Which of the crystals that contain sulfur meets a set minimum direct gap

Which of 10 crystals that contain sulfur has a minimum direct gap of 0.781 eV, within 0.100 eV? To answer this, r2SCAN calculations in the unnamed plane-wave code were run for one candidate at a time.

Each candidate's formation energy, as obtained in earlier calculations, is given in the following table.

| candidate | formation energy (eV/atom) |
|---|---|
| ZnBe3Te2S2 (R3m) | −0.71 |
| Zr2HfTiS8 (P-4m2) | −1.46 |
| MgHg4S5 (I-4m2) | −0.51 |
| Ba2H3S6N (P-62m) | −0.76 |
| Ba2SrS3 (Immm) | −2.44 |
| Cu2GePbS4 (I-4) | −0.38 |
| LiAlS2 (I-42d) | −1.49 |
| Bi4S3O3 (P2/m) | −0.59 |
| Li2Al2SeS3 (C2) | −1.43 |
| CaMg2ZnCd2S6 (Cm) | −1.33 |

Earlier data on crystals that contain sulfur linked a higher formation energy with a smaller minimum direct gap in most cases. This relation, limited to crystals that contain sulfur, directed the search.

For MgHg4S5, the first candidate, the result was 0.383 eV.

Below target, so the search moved to a lower formation energy: Ba2H3S6N (−0.76 eV/atom) gave 0.931 eV.

Linear estimate of the formation energy at the target: about −0.69 eV/atom. Nearest remaining candidate: ZnBe3Te2S2 (−0.71 eV/atom). Result: 2.137 eV.

The result for ZnBe3Te2S2 moved away from the target, against the rule of thumb, so the formation energy was not all that counted. The search continued. Since the value exceeded the target, Bi4S3O3 was chosen for its higher formation energy of −0.59 eV/atom. Its result was 0.833 eV.

It matched 0.781 eV within the tolerance, which identified it as the crystal looked for. The search took four runs.